For HgS (wurtzite), the thickness of a film with (10-10) faces is varied until the electron affinity reaches 5.12 eV within 0.03 eV. Each run is a PBE calculation in Quantum ESPRESSO. At present, the runs are limited to 3.7, 7.4, 11 and 14.7 Å.

A first calculation at 14.7 Å yields 5.28 eV.

With the first run at an extreme setting and a result above the target, there is no room to go further out. The search continues with 11 Å and obtains 5.13 eV.

This is within the tolerance, so the search ends here.